At which strain along [0001] under uniaxial stress does the mean nearest-neighbour distance of Li3Fe3TeO8 (R-3m) reach 2.0325 Å, within 0.0005 Å? I answer this with CHGNet 0.3.0 calculations in the chgnet package. I could only run the calculations at -0.8, 0, +0.8 and +1.6 %.

I start at −0.8 %, which gives 2.0219 Å. So far the result is too low, and stretching a crystal usually moves its atoms apart. I therefore tried +0.8 % next and got 2.0284 Å.

A straight line through the last two runs reaches the target at about +1.81 %. The nearest available setting is +1.6 %, which gives 2.0327 Å. It meets the target of 2.0325 Å within the tolerance, so I made no further runs.

The following table gives every run from the steps above, listed in the order I ran them.

\begin{tabular}{lr}
\hline
strain (\%) & mean nearest-neighbour distance (Å) \\
\hline
-0.8 & 2.0219 \\
0.8 & 2.0284 \\
1.6 & 2.0327 \\
\hline
\end{tabular}